The aim was to identify, among 15 crystals that contain niobium, a crystal whose formation energy equals -1.7966 eV/atom to within 0.0600 eV/atom. Calculations at the PET-MAD-S 1.6 level were run with UPET 0.3.1 for one candidate at a time. From earlier calculations, the following values of volume per atom are available for the candidates.

```
candidate   structure  volume per atom (Å³)
TaNbSe8          P422                 23.01
Nb4WSi5          R-3m                 16.59
TaNb3N4          Cmmm                 10.77
TaNb3S8          Cmmm                 20.32
HfTi2NbN4        P2/m                 10.36
HfNb3Si8         C222                 14.85
Nb3Al           Pm-3n                 17.52
TaNb2C3          Immm                 11.28
Zr2HfNbSi4       Pmmm                 17.49
Hf3Nb5C7N        Amm2                 11.60
Ta2NbWC4          R3m                 10.96
Zr2NbCN2         Immm                 11.98
NbS            I4_1md                 15.73
Nb5Ge2SnC2        R3m                 17.92
ScNbB2         Pmn2_1                 12.14
```

For crystals that contain niobium, it was found earlier that the formation energy is mostly higher where the volume per atom is larger. This trend is used in selecting candidates. For Zr2NbCN2, calculated first, the result was -1.4818 eV/atom. A result above the target was obtained, so HfTi2NbN4 was selected, having a smaller volume per atom of 10.36 Å³. The calculation gave -1.7560 eV/atom. This crystal meets the tolerance and is recorded as the result of the search, which required two runs.